### Tuning AlAs (zinc blende) to a wanted c-axis lattice thermal conductivity at 300 K by varying the biaxial strain in the (001) plane

We want the biaxial strain in the (001) plane at which AlAs (zinc blende) has a c-axis lattice thermal conductivity at 300 K of 104.70 W/(m K), give or take 0.60 W/(m K). The runs below use r2SCAN in VASP 6.6.1. The choice is limited to -1.5, -0.75, +0.75 and +1.5 %, so any answer has to be one of those.

I started at −1.5 %, which gives 106.55 W/(m K). Too high on the first try, and that try was already at one end of the range. So the remaining candidates all lie on one side, and the next run uses +0.75 %, giving 99.80 W/(m K). The linear estimate through the last two runs is about −0.88 %. Running the nearest setting, −0.75 %, gives 105.09 W/(m K). That meets the target within the tolerance, and the search ends here.